Target for this search: a density of 9.547 g/cm³ for GePb3C2 (P3m1), within 0.020 g/cm³, set by choosing the pressure. The runs are done with LDA in VASP. Runs are possible only at the following settings: 0, 1, 2 and 3 GPa.

The first run, at 0 GPa, gives 9.233 g/cm³. The value so far is too low. Because pressure raises the density, the next run uses 1 GPa, which gives 9.406 g/cm³. The linear estimate through the last two points is about 1.8 GPa. At 2 GPa, the nearest setting available, the result is 9.543 g/cm³. With this result inside the tolerance, no further runs are needed.